Here is how I found the biaxial strain in the (0001) plane at which Al5GaP6 (P31m) has a mean nearest-neighbour distance of 2.387 Å, to within 0.002 Å. All runs were done with PET-MAD-S 1.6 in UPET 0.3.1. Runs are possible only at -1.6, -0.8, 0, +0.8 and +1.6 %, so that is the set of settings to choose from.

I started at 0 % and got 2.368 Å.

The value so far was too low, and since stretching a crystal usually moves its atoms apart, the next setting had to lie on the side that corrects this. I chose +1.6 %, which gave 2.386 Å. Since this lies within the tolerance, the search was complete after two runs.